### Finding the biaxial strain in the (001) plane at which Cd6TeSe2S3 (Cm) reaches the wanted strain normal to the plane

We look for the biaxial strain in the (001) plane at which Cd6TeSe2S3 (Cm) has a strain normal to the plane of -0.727 %, within 0.070 %. All runs use Stillinger-Weber in LAMMPS. Runs are possible only at -1, -0.5, +0.5 and +1 %.

Run 1 at +0.5 % gives -0.340 %.

So far the result is too high, and a crystal that is stretched in a plane usually gets thinner across it. The search therefore moves to +1 %, giving -0.684 %.

This is close enough to the target, and the search ends after two runs.